The strain along [100] under uniaxial stress giving Ba2TiSnO6 (P4/mmm) a volume per atom of 14.048 Å³ (within 0.010 Å³) is sought. Each run uses PBE in VASP. Runs are available only at 0, +1, +2 and +3 %.

Run 1, at 0 %: 13.908 Å³.

The result is too low, and stretching a crystal usually gives it more volume. That points to +1 %, which was run next and gives 13.978 Å³.

From a linear fit to the last two runs, target near +2.0 %. Closest setting +2 % gives 14.049 Å³.

At +2 %: 14.049 Å³. Meets 14.048 Å³. Search closed after three runs.